**Screening films that contain tin by work function**

Of 13 films that contain tin, we looked for one with a work function of 4.732 eV to within 0.030 eV, calculating the work function with PBEsol in GPAW for one candidate at a time. From earlier calculations, the candidates had the following values of mean nearest-neighbour distance:

```
candidate          crystal structure                               film  mean nearest-neighbour distance (Å)
In2CdSn3(010)                      –            10 Å, Cd at the surface                                 3.05
Cu3Sn(0001)                        –             8 Å, Sn at the surface                                 2.61
CoPdSn2(10-10)                 P-3m1                             13.6 Å                                 2.56
Ge3Sn3Cl2(10-10)                   –  11 Å, H-capped, Cl at the surface                                 2.41
Cd2SnTeSe2(11-20)               P3m1                              6.3 Å                                 2.73
SnSe(110)                  rock salt                             18.9 Å                                 2.86
Si3GeSnC3(010)                    Cm                              3.4 Å                                 1.90
Mg2Cu2SnSb(100)               Pmn2_1                              6.5 Å                                 2.61
CdNiSnPb(10-10)                    –             7 Å, Pb at the surface                                 2.61
TiCo2Sn(110)                 Heusler                              4.2 Å                                 2.35
CuAuSn2(11-20)                 P-3m1                              4.2 Å                                 2.60
Sn2PbS3(11-20)                 P-3m1                              6.1 Å                                 2.70
CrSn2(0001)                   P6_222                             12.4 Å                                 2.81
```

Among films that contain tin, earlier results had shown that the work function was mostly smaller where the mean nearest-neighbour distance was larger. We used this to pick candidates. First, CdNiSnPb(10-10) was calculated and gave 3.996 eV. The result was below the target, so TiCo2Sn(110) came next, at a smaller mean nearest-neighbour distance of 2.35 Å. It gave 4.203 eV. This was too low, so the next candidate had a smaller mean nearest-neighbour distance: Si3GeSnC3(010), at 1.90 Å. It gave 4.835 eV. The results from three runs and the search rule narrowed the mean nearest-neighbour distance of the wanted crystal to between 1.90 Å and 2.35 Å. No untried candidate fell inside those bounds, so the search ended without a find. The closest value obtained was 4.835 eV, for Si3GeSnC3(010).